Here we search 11 crystals of space group R3m for a longitudinal speed of sound of 6.2 km/s, allowing 0.1 km/s either way. Every calculation is a PBEsol run in Quantum ESPRESSO, made for one candidate before moving on.

From earlier calculations, the volume per atom of each candidate is already known, as listed below.

| candidate | volume per atom (Å³) |
|---|---|
| Al5As4P | 22.385 |
| GaTlAsP | 24.843 |
| ScInS2 | 21.529 |
| YInS2 | 24.599 |
| InBSbP | 21.477 |
| AlBSbN | 14.405 |
| GeTe | 26.149 |
| AlBN2 | 8.191 |
| Cd2TeSe | 31.215 |
| ZnAlAsSe | 22.589 |
| ScGaN2 | 12.800 |

We are guided by earlier results for crystals of space group R3m: within this group, a larger volume per atom mostly goes with a lower longitudinal speed of sound.

Take ScInS2 first. Its calculated longitudinal speed of sound is 4.6 km/s.

Too low, so a smaller volume per atom is wanted. We take AlBSbN (14.405 Å³), which yields 6.2 km/s.

That matches the target of 6.2 km/s, so this crystal is the one sought.